The task is to find the biaxial strain in the (0001) plane that brings the mean nearest-neighbour distance of Sc2AlGaN4 (P3m1) to 1.970 Å. A deviation of up to 0.001 Å is accepted. We use PBEsol in Quantum ESPRESSO. The calculations can be done at -3, -2, -1 and 0 % only.

First, a run at 0 %. It gives 1.975 Å. The value so far is too high. It is known that stretching a crystal usually moves its atoms apart. The next run therefore used -1 % and gave 1.970 Å. This meets the target of 1.970 Å within the tolerance. The search ends after two runs.